The question to be answered is at which pressure the volume per atom of CsI (CsCl type) reaches 40.009 Å³, within 0.500 Å³. It is answered by calculations with r2SCAN in VASP 6.6.1. It is assumed that runs are possible at 0, 1.5, 3 and 4.5 GPa and at no other settings.

The first run, at 0 GPa, gives 49.105 Å³. It is known that pressure lowers the volume per atom. With the current value too high, the setting is therefore moved to 3 GPa, and 41.775 Å³ is obtained. The target has been approached but not reached. Continuing in the same direction, 4.5 GPa is chosen, and 39.691 Å³ is obtained. Since this lies within the tolerance, no further run is needed. Interpolation between the calculated points places exactly 40.009 Å³ at roughly 4.27 GPa.

All runs described above are listed below in the order in which they were carried out.

```json
[
  {"pressure (GPa)": 0, "volume per atom (Å³)": 49.105},
  {"pressure (GPa)": 3, "volume per atom (Å³)": 41.775},
  {"pressure (GPa)": 4.5, "volume per atom (Å³)": 39.691}
]
```